The target is a maximum zone-centre phonon frequency without LO shift of 343.9 cm⁻¹ for HfPtS4 (P2/m), with a tolerance of 0.5 cm⁻¹. The setting to be varied is the biaxial strain in the (100) plane. All runs use PBE+D3(BJ) in VASP. The choice of setting is limited. A run can be made at 0, +0.8, +1.6 and +2.4 % only.

The first setting is +1.6 %. It gives 340.6 cm⁻¹.

The value is too low, but one run gives no direction. A further run at +0.8 % is needed. It yields 343.9 cm⁻¹. This is within the tolerance. No further run is needed.